Sought: the pressure that brings the bulk modulus of TiAlCu2 (Heusler) to 215 GPa, within 3 GPa. Each run uses PBEsol in VASP. The available settings are 0, 4, 8 and 16 GPa. No other setting can be run.

The search begins at 4 GPa, with a result of 166 GPa. Too low, but the direction is not yet clear from a single run. A second run at 16 GPa gives 215 GPa. That result is within the tolerance, and the search stops after two runs.